Selecting from crystals that contain oxygen by band gap

There are 13 candidates, all of them crystals that contain oxygen. We want one with a band gap of 4.18 eV, accurate to 0.10 eV. The calculations use PBE0@PBE, run in GPAW 26.7.0. The geometries used here come from an earlier relaxation with PBE.

Each candidate's mean atomic mass is given below. These values are known before the search begins.

| candidate | mean atomic mass (u) |
|---|---|
| NaLiZrMoO6 (R3) | 31.3 |
| Ta2AgHO6 (R3) | 56.7 |
| Y3NbO7 (Cmcm) | 42.9 |
| MgWH2O5 (P-1) | 32.2 |
| BaLaInO4 (I4mm) | 65.0 |
| SnO2 (P6_222) | 50.2 |
| CaZrHfPbO6 (F-43m) | 61.3 |
| GeO2 (Cc) | 34.9 |
| ZnCdSn2O6 (R3) | 51.1 |
| SiO2 (P3_121) | 20.0 |
| AlGaO3 (R3c) | 28.9 |
| ZrGeO4 (P2_1/m) | 38.0 |
| Li2ZnSiGeO6 (P2) | 25.1 |

Earlier results give us a guide for crystals that contain oxygen. In them, the mean atomic mass and the band gap mostly move in opposite directions. So a higher mean atomic mass points to a smaller band gap.

First we take GeO2. Its band gap is 5.77 eV.

We are above the target. We therefore move to a higher mean atomic mass. The candidate ZnCdSn2O6 has 51.1 u and gives 3.38 eV.

A straight line through the last two results puts the target at a mean atomic mass of about 45.7 u. Of the remaining crystals, Y3NbO7 comes nearest, with 42.9 u. It gives 5.50 eV.

We draw a straight line through the last two results. It reaches the target near a mean atomic mass of 48.0 u. The closest candidate left is SnO2 (50.2 u), which gives 4.19 eV.

The value matches the target within the tolerance. This crystal is the one sought, found after four runs.